Searching crystals of space group Cm that contain sulfur for a target formation energy

The aim is to find, among 9 crystals of space group Cm that contain sulfur, one whose formation energy is -0.80 eV/atom to within 0.04 eV/atom. Each candidate is calculated in turn with PET-OMat-S+D3(BJ), using UPET. For every candidate, the mean atomic mass is known in advance. Here they are:

```
candidate   mean atomic mass (u)
Sn4Se3S5                    72.7
ZnCd6Te6S                  109.8
Cd4TeSeS2                   90.0
Bi4TeSe3S2                 126.5
Cs6ZnSnS6                   83.9
Hf3Se5S                    106.9
Zr2HfSnS8                   61.3
Zr2Hf3SeS9                  72.4
BeCd5SeS5                   67.5
```

For crystals of space group Cm that contain sulfur, earlier calculations suggest that the mean atomic mass and the formation energy tend to rise together: a higher mean atomic mass mostly means a higher formation energy. That guides which candidate to try.

Our first calculation is for Zr2Hf3SeS9 and gives -1.66 eV/atom.

Below the target. Hf3Se5S has a higher mean atomic mass, 106.9 u, and gives -1.40 eV/atom.

That is too low, so a crystal with a higher mean atomic mass is next: Bi4TeSe3S2, whose mean atomic mass is 126.5 u. It gives -0.36 eV/atom.

The value lies above the target, and ZnCd6Te6S, whose mean atomic mass of 109.8 u is lower, is tried next. The result is -0.39 eV/atom.

We are closing this search with no hit. Judging by the results so far and the rule we searched by, the mean atomic mass of the wanted crystal should lie between 106.9 u and 109.8 u. None of the untried candidates has a mean atomic mass in that interval. The closest was ZnCd6Te6S, with -0.39 eV/atom.